Using MACE with MACE-MPA-0, we change the biaxial strain in the (010) plane for Ca3In2As4 (Pnnm) until its strain normal to the plane lies within 0.200 % of 1.071 %. Calculations are limited to the settings -3, -1.5, +1.5 and +3 %.

The run at -3 % comes first and returns 2.121 %. The current result is too high. Because a crystal that is stretched in a plane usually gets thinner across it, the step goes to +1.5 %. It gives -1.029 %. From a straight line through the last two points, the target lies at about -1.5 %. At -1.5 %, the nearest available setting, the run gives 1.037 %. The result is close enough to 1.071 %, and the search ends here.

For reference, the following table collects the runs described above in the order in which they were made.

| strain (%) | normal strain (%) |
|---|---|
| -3 | 2.121 |
| 1.5 | -1.029 |
| -1.5 | 1.037 |